Target minimum optical phonon frequency of Al2CoNi (P4/mmm): scan over biaxial strain in the (100) plane

We searched for the biaxial strain in the (100) plane that brought the minimum optical phonon frequency of Al2CoNi (P4/mmm) to 174 cm⁻¹, within 1 cm⁻¹, using PET-OMAD-S calculations in UPET. Runs were limited to -1.2, 0, +1.2 and +2.4 %, and the answer was sought among these settings only.

We started at 0 %, which gave 181 cm⁻¹. This came out too high, but one run alone did not show the direction, so a second run followed at +2.4 %, giving 166 cm⁻¹.

The last two runs, joined by a straight line, pointed to about +1.1 %. The next run was therefore made at +1.2 %, the nearest available setting, and gave 174 cm⁻¹. This was within the tolerance, and the search ended there.